The task is to find the strain along [010] under uniaxial stress at which Nb2WMo2 (C2/m) has a volume per atom of 16.103 Å³, to within 0.010 Å³, using calculations with PBEsol in VASP. Only -1.2, 0, +1.2 and +2.4 % are available as settings for the runs, and any answer must be chosen from among them.

As a starting point we take 0 %, and the result is 16.166 Å³.
Our current result is too high, and we know that stretching a crystal usually gives it more volume. This tells us which side of the range to search, and the next run, with -1.2 %, gives 16.109 Å³.
This result is within the tolerance, which completes the search.